Searching among crystals of space group Pm-3m that contain nitrogen for a crystal with a chosen minimum direct gap

Which of 8 crystals of space group Pm-3m that contain nitrogen has a minimum direct gap of 1.887 eV, to within 0.060 eV? The minimum direct gap is calculated for one candidate after another with LDA in FLEUR. The crystal structures used here had been relaxed beforehand with PBEsol.

The table gives the known mean atomic mass of every candidate.

| candidate | mean atomic mass (u) |
|---|---|
| Ca3SbN | 51.20 |
| GaAl3N4 | 25.84 |
| Ca3AsN | 41.83 |
| Sr3SbN | 79.73 |
| Ca3PN | 33.04 |
| ScIn3N4 | 55.68 |
| Ca3BiN | 68.64 |
| ScAl3N4 | 22.74 |

Guiding the choice is a rule from earlier results for crystals of space group Pm-3m that contain nitrogen: as mean atomic mass rises, minimum direct gap mostly falls.

The first candidate is ScIn3N4, with a minimum direct gap of 0.763 eV.

Since the result is too low, ScAl3N4 is chosen next for its lower mean atomic mass of 22.74 u, and it gives 1.928 eV.

This crystal is the one that was looked for, and the search ends here.